**Adjustment of strain along [100] under uniaxial stress for a prescribed transverse strain of V3Bi3N8 (Pm)**

At which strain along [100] under uniaxial stress does the transverse strain of V3Bi3N8 (Pm) reach −0.210 %, within 0.040 %? This is determined by calculations with PBE in VASP. No settings other than -2.4, -1.2, +1.2 and +2.4 % were considered in the calculations.

The first run, at −2.4 %, gives 0.323 %. The next run used +1.2 %, which gave −0.197 %. This setting was chosen on the side indicated by physics, since a crystal that is stretched in one direction usually shrinks across it and the preceding value was too high. The deviation from the target is within the tolerance. The search was therefore closed.